The goal is a mean nearest-neighbour distance of 1.9718 Å, within 0.0300 Å, among 12 crystals that contain cadmium. We calculate candidates one by one with PET-MAD-S 1.6 in UPET.

The known mean atomic mass of every candidate appears in the following table.

```
candidate           mean atomic mass (u)
Cd3HgTe2SeS (P3m1)                   113
ZnCdWMoO8 (P2)                        49
AlCdSbTe (R3m)                        97
Cd2Pb2Sb3P (C2)                      129
Cs2CdHgCl6 (Fm-3m)                    79
Cs2CdPbF6 (R-3m)                      70
Mg3Zn4CdSe8 (P3m1)                    67
CsKY2Cd2N4 (I-42m)                    63
Zn2Cd2TeS3 (Pm)                       72
Mg2Cd3Te4S (Cm)                       93
AlCd (Fd-3m)                          70
ZnCdHg2S4 (Cm)                        88
```

We choose candidates using a trend from earlier results for crystals that contain cadmium: where the mean atomic mass is higher, the mean nearest-neighbour distance is mostly larger.

We start with Cd3HgTe2SeS, which gives 2.6711 Å. We need a lower result, so we take ZnCdWMoO8, with a lower mean atomic mass of 49 u. The calculation gives 1.8755 Å. A straight line through the last two results puts the target at a mean atomic mass of about 57 u. Of the crystals left, CsKY2Cd2N4 comes nearest, with 63 u. It gives 2.4577 Å. No untried candidate lies in the range the search now points to. The results and the search rule call for a mean atomic mass between 49 u and 63 u. The closest we get is 1.8755 Å, for ZnCdWMoO8, so the search ends without a match.